## The strain along [111] under uniaxial stress at which AlAs (zinc blende) reaches the wanted uniaxial stress

We looked for the strain along [111] under uniaxial stress that brings the uniaxial stress of AlAs (zinc blende) to 1.2 GPa, with a tolerance of 0.1 GPa, using PBEsol in GPAW 26.7.0. The runs were limited to -1, -0.5, +0.5 and +1 %, so no other settings were available to us.

At -1 %, the result is -1.2 GPa.
So far the value is too low. We know that more stretching needs more tensile stress, so the next step was +0.5 %, which gave 0.6 GPa.
From a straight line through the last two runs we expect the target at about +1.00 %. The nearest setting is +1 %, giving 1.2 GPa.
This is close enough to 1.2 GPa, and we are done after three runs.